We ask what strain along [001] under uniaxial stress brings the mean nearest-neighbour distance of MnPd (P4/mmm) to 2.666 Å, allowing a deviation of 0.001 Å. The answer is sought through calculations with PBEsol in VASP 6.6.1. At our disposal are runs at the settings -0.75, 0, +0.75 and +1.5 % and at no others, and it is within this set that the answer has to be found.

We begin at 0 %, where the calculation gives 2.670 Å. It is known that stretching a crystal usually moves its atoms apart. With the current value too high, this fixes the side on which the search must continue, and the run with −0.75 % returned 2.666 Å. The result falls within the tolerance of the target, and the search is complete after two runs.